LaBiO4 (C2/c): locating a target minimum direct gap as a function of thickness of a film with (001) faces

The thickness of a film with (001) faces at which the minimum direct gap of LaBiO4 (C2/c) reaches 2.787 eV, within 0.010 eV, is determined from HSE12 calculations performed with the unnamed code. The crystal structures were not relaxed in these calculations but taken from a prior relaxation with HSE06. No settings other than 4.1, 6.2, 8.3 and 10.3 Å were available for the calculations.

A value of 2.958 eV results from the initial calculation at 6.2 Å. Being too high, this value is followed by a second run at 10.3 Å, which is needed to determine the direction of change and gives 2.786 eV. The tolerance is therefore satisfied, and the search was completed after two runs.